Using GPAW and PBE0@PBE, we look for the shear strain between [11-20] and [1-100] at which the calculated band gap of ZnS (wurtzite) equals 3.931 eV, allowing a deviation of 0.004 eV. Before these calculations, all structures were relaxed with a different method, PBE. Only 0, +1.2, +2.4 and +3.6 % are available as settings for the runs, and any answer must be chosen from among them.

A first run at 0 % gives a value of 3.958 eV.
Since the first run already sat at an end of the range and came out too high, the search can only move the other way. +2.4 % gives 3.902 eV.
The linear estimate based on the last two runs is about +1.2 %. Since +1.2 % is the nearest setting we have, we run there and find 3.931 eV.
The result is within the accepted tolerance, so we can stop.